At which biaxial strain in the (0001) plane does the volume per atom of LaGa2 (P6/mmm) come to 22.83 Å³, to within 0.04 Å³? Calculations with PBEsol in SIESTA 5.4.2 are used to find out. Permitted settings for the runs: -1.5, -0.75, 0, +0.75 and +1.5 %.

At 0 %, the calculated value is 23.26 Å³.
Given that the present value is too high and that stretching a crystal usually gives it more volume, the appropriate next setting is -0.75 %. It gives 23.04 Å³.
A linear estimate from the last two points puts the target near -1.47 %. The run at -1.5 %, the closest available setting, gives 22.81 Å³.
This is within the tolerance, and the search ends.